For TaNbC2 (R-3m), the mean nearest-neighbour distance is to be brought to 2.2547 Å, within 0.0030 Å, by choosing the biaxial strain in the (0001) plane. Calculations with r2SCAN+D3(BJ) in the unnamed code at different settings settle the question. Calculations are available only at -3, -1.5, 0, +1.5 and +3 %, so the answer has to be chosen from among these settings.

We begin at 0 % and obtain 2.2223 Å. The result up to now is too low. It is known that stretching a crystal usually moves its atoms apart, so the setting should be changed in that sense, and we therefore try +3 %, obtaining 2.2528 Å. This is within the tolerance, so the search ends here after two runs.